Finding the biaxial strain in the (001) plane that gives SiGe2 (I-4m2) a target density

For SiGe2 (I-4m2), the biaxial strain in the (001) plane is varied until the density comes to 4.43 g/cm³ within 0.01 g/cm³. Runs use GPAW with r2SCAN. Runs are possible only at -1, 0, +1 and +2 %.

Run 1 at 0 %: 4.38 g/cm³. The current value is too low. Since stretching a crystal usually lowers its density, the next run uses -1 %, which gives 4.43 g/cm³. The result lies within the tolerance of the target, and the search stops after two runs.